The aim of this part of the work was to locate the biaxial strain in the (001) plane for which the strain normal to the plane of Ti5Se4 (I4/m) equals 0.928 % within a tolerance of 0.100 %. The calculations were carried out with PBE in the unnamed code. Since runs are possible only at -1.5, -0.75, +0.75 and +1.5 %, the answer is restricted to these values.

At -0.75 %, the initial run gives 0.471 %. It is known that a crystal that is stretched in a plane usually gets thinner across it. As the current result was too low, this pointed to -1.5 % as the next setting, and the run there gave 0.957 %. This value lies within the tolerance, so the search was complete after two runs. Interpolation between the existing runs indicates that exactly 0.928 % corresponds to a setting of about -1.455 %.